Among 14 crystals that contain copper, we search for one with a formation energy of -0.38 eV/atom within 0.02 eV/atom, calculating each candidate separately with r2SCAN in the unnamed plane-wave code. Earlier calculations provide the mean nearest-neighbour distance of each candidate, as listed below.

```
candidate	mean nearest-neighbour distance (Å)
AlCuRh (half-Heusler)	2.4423
InCu2Sn (P-6m2)	2.5988
Ta2AlCu (P4/mmm)	2.7612
GaCuHg2S4 (I-4)	2.3628
Cu2AgSn3 (R-3c)	2.6232
Cu3AsSe2S2 (Cmm2)	2.3036
AlNi2Cu (P3m1)	2.4227
CdCu2SnTe4 (P1)	2.6257
Hf2CoCu (P4/mmm)	2.7475
ZrCu (Cm)	2.6289
CuPd2Sb (P3m1)	2.6113
CuAsS (Pnma)	2.2709
AlCu2Ag (P-3m1)	2.5948
Ti2CuW (P4/mmm)	2.6972
```

Earlier results for crystals that contain copper show that those with a larger mean nearest-neighbour distance mostly have a higher formation energy. This was used to guide the choice of the next candidate. Starting with ZrCu, the calculated formation energy is -0.15 eV/atom. Since the value is too high, the next candidate is AlNi2Cu, with a smaller mean nearest-neighbour distance of 2.4227 Å. Its result is -0.33 eV/atom. The last two results give a linear estimate of about 2.3654 Å for the mean nearest-neighbour distance. Among the candidates left, GaCuHg2S4 is closest with 2.3628 Å, and its result is -0.48 eV/atom. From the results so far and the rule that guided the search, the wanted crystal should have a mean nearest-neighbour distance between 2.3628 Å and 2.4227 Å. None of the untried candidates lies in this range. The closest result was that of AlNi2Cu, with -0.33 eV/atom.